Using the unnamed code with r2SCAN, a series of runs is made to locate the shear strain between [100] and [001] at which the minimum optical phonon frequency of TiCu (P4/nmm) matches 172 cm⁻¹ to within 1 cm⁻¹. The set of permitted settings is limited to 0, +1.5, +3 and +4.5 %, and any run must use one of these.

The first run, at +1.5 %, gives 178 cm⁻¹. The value is too high. With only one point there is no indication of direction, so a second run follows at +4.5 %, giving 169 cm⁻¹. Fitting a straight line to the last two results puts the target at roughly +3.5 %. The closest setting that can be used is +3 %, and it gives 174 cm⁻¹. The target of 172 cm⁻¹ falls between the results for +3 % and +4.5 %, two neighbouring settings, and outside the tolerance of both. The search therefore closes with no setting found. The nearest result is 174 cm⁻¹, from +3 %, and a straight-line estimate places the target at about +3.6 %.

The following table sets out all of the runs above, in the order in which they were performed.

| strain (%) | min. optical phonon at Γ (cm⁻¹) |
|---|---|
| 1.5 | 178 |
| 4.5 | 169 |
| 3 | 174 |